Among 8 crystals of space group R3m, which one has a volume per atom of 30.60 Å³? The tolerance is 0.40 Å³. Candidates are calculated one after another with PBE in VASP 6.6.1.

Each candidate's mean atomic mass is already known. The table below shows these values.

| candidate | mean atomic mass (u) |
|---|---|
| Ga5Sb3As2 | 86.37 |
| MgAl3InCdS8 | 42.07 |
| Al3GaAs3P | 50.80 |
| In5SbAsP3 | 86.37 |
| KYTeS | 71.92 |
| Si2Ge5Sn3 | 77.54 |
| Zn7SeS6 | 52.07 |
| Cs2Ba3Sr3 | 117.58 |

Earlier results indicate a rule for crystals of space group R3m. Those with a higher mean atomic mass mostly show a larger volume per atom. The search relies on this rule.

Candidate one is MgAl3InCdS8. Its calculated volume per atom is 20.47 Å³. This is too low. A crystal with a higher mean atomic mass is next: Zn7SeS6, with 52.07 u. It gives 20.65 Å³. Too low, so we move to a higher mean atomic mass. The candidate is KYTeS, at 71.92 u. The calculation yields 30.77 Å³. This is the crystal that was looked for. No further candidates need to be checked.